At which biaxial strain in the (110) plane does the Fermi velocity of Li (fcc) reach 8.07 ×10⁵ m/s, within 0.01 ×10⁵ m/s? We answered this with calculations using optB86b-vdW in VASP 6.6.1. The available runs are restricted to 0, +1.2, +2.4 and +3.6 %, and intermediate settings were not computed.

A first calculation at 0 % yields 7.99 ×10⁵ m/s. With the first run at an extreme setting giving too low a value, there was only one way to go, and +2.4 % was run next, giving 8.08 ×10⁵ m/s. With this the target of 8.07 ×10⁵ m/s is met within the tolerance, and the search is complete. Between the runs, an interpolation places the exact value of 8.07 ×10⁵ m/s at roughly +2.13 %.